Reaching a wanted density in ZnCdSe2 (P3m1): a scan of the biaxial strain in the (0001) plane

Using PBE in CP2K, we search for the biaxial strain in the (0001) plane that gives ZnCdSe2 (P3m1) a density of 5.02 g/cm³, within 0.01 g/cm³. The choice is limited to 0, +1.2, +2.4 and +3.6 %, because runs were possible only at these settings.

The first run, at 0 %, gives 5.19 g/cm³.
Up to this point the value was too high. It is known that stretching a crystal usually lowers its density, so the search moved to +1.2 % and obtained 5.10 g/cm³.
A straight line through the last two runs reaches the target at about +2.3 %. The nearest available setting is +2.4 %, which gives 5.02 g/cm³.
The result lies close enough to 5.02 g/cm³ to count as a match, and the search stopped here.

The following table gives every run from this section in the order of calculation.

```
strain (%)  density (g/cm³)
0                      5.19
1.2                    5.10
2.4                    5.02
```